## Tuning the volume per atom of ScN (rock salt) by biaxial strain in the (001) plane

The aim is the biaxial strain in the (001) plane at which ScN (rock salt) has a volume per atom of 11.33 Å³, within 0.02 Å³. Runs with WC in SIESTA are used to find it. The available settings are limited to 0, +0.75, +1.5 and +2.25 %.

The search starts at 0 %, which gives 11.21 Å³. So far the value was too low. The next setting, +0.75 %, lies on the side indicated by the fact that stretching a crystal usually gives it more volume. Its result was 11.33 Å³. The value is close enough to the target, so no further run is needed. The search took two runs.